## How the biaxial strain in the (0001) plane can bring Zn3CdO4 (R3m) to a wanted in-plane stress

This part of the report searches for the biaxial strain in the (0001) plane that gives Zn3CdO4 (R3m) an in-plane stress of -3.062 GPa, within 0.300 GPa, based on calculations with MACE-MPA-0+D3(BJ) in MACE. Only the settings -1.5, -0.75, +0.75 and +1.5 % were available for the runs.

At -0.75 %, the first calculation gives -1.421 GPa. It is known that more stretching needs more tensile stress. As the current value was too high, this pointed towards -1.5 %, and that run returned -2.887 GPa. This meets the target of -3.062 GPa within the tolerance, which brought the search to an end.